Finding a crystal with a chosen substitution energy among germanium-doped crystals

The question here is which of 11 germanium-doped crystals has a substitution energy of 0.899 eV, within 0.200 eV. We calculate the substitution energy for one candidate at a time, using MACE-MPA-0 in MACE.

Earlier calculations provide the distance to the site's neighbours of every candidate, as summarized in the following table.

\begin{tabular}{lrrr}
\hline
candidate & crystal structure & defect & mean distance to neighbours (Å) \\
\hline
Co3RuSi4 & R3 & Ge-doped, cell of 32 atoms & 2.6318 \\
Ga4In2As5P & Pm & Ge-doped, cell of 24 atoms & 2.5170 \\
ScInN2 & Cm & Ge-doped, cell of 36 atoms & 2.5200 \\
Nb2AsC & P6\_3/mmc & Ge-doped, cell of 32 atoms & 2.7146 \\
Zr3Si3N8 & R3 & Ge-doped, cell of 28 atoms & 2.4333 \\
ScInO3 & R32 & Ge-doped, cell of 40 atoms & 2.0032 \\
La3Sn4 & Cmcm & Ge-doped, cell of 28 atoms & 3.2445 \\
Ba3Nb2O8 & R-3m & Ge-doped, cell of 26 atoms & 1.7887 \\
In2Si2O7 & Fd-3m & Ge-doped, cell of 44 atoms & 1.9121 \\
Ga4SbAs2P & R3m & Ge-doped, cell of 32 atoms & 2.4376 \\
TiSb2 & I4/mcm & Ge-doped, cell of 24 atoms & 2.8666 \\
\hline
\end{tabular}

In germanium-doped crystals, as earlier results show, the substitution energy mostly decreases as the distance to the site's neighbours becomes larger. This served as our guide in the search. Our first candidate, Ge-doped Zr3Si3N8, gives a substitution energy of 4.697 eV. Too high, so we move to a larger distance to the site's neighbours. The candidate Ge-doped La3Sn4 has 3.2445 Å and gives −0.017 eV. Too low, so we move to a smaller distance to the site's neighbours. The candidate Ge-doped Nb2AsC has 2.7146 Å and gives 0.384 eV. Since the value is too low, the next choice is Ge-doped Co3RuSi4, with a smaller distance to the site's neighbours of 2.6318 Å. Its result is 0.791 eV. This is within the tolerance of the target value, so this crystal is the one we wanted and no further candidates need to be checked.